Which of 10 crystals of space group Pmm2 has a maximum zone-centre phonon frequency without LO shift of 308.9 cm⁻¹ within 20.0 cm⁻¹? Maximum zone-centre phonon frequency without LO shift is calculated one candidate at a time with PBE in VASP 6.6.1. From previous calculations, the candidates have the following mean nearest-neighbour distances:

```
candidate,mean nearest-neighbour distance (Å)
InTlAsP,2.637
ZnCdHg2Te4,2.778
PtIrW2,2.756
Ca2ScTaO6,2.030
Ba2TaBiO6,2.140
Li2TaNbO6,1.939
Al2CuAg,2.682
ZrTiSn2O6,1.998
ZnSnAsP,2.468
PtIrWMo,2.753
```

For crystals of space group Pmm2, earlier results link a larger mean nearest-neighbour distance mostly to a lower maximum zone-centre phonon frequency without LO shift. The choice of candidates follows this.

For Ba2TaBiO6, the first candidate, maximum zone-centre phonon frequency without LO shift is 754.8 cm⁻¹. The result is too high, which points to a larger mean nearest-neighbour distance. The next candidate is therefore Al2CuAg, with a mean nearest-neighbour distance of 2.682 Å, and it gives 307.8 cm⁻¹. Match found after two runs: this crystal meets 308.9 cm⁻¹ within tolerance.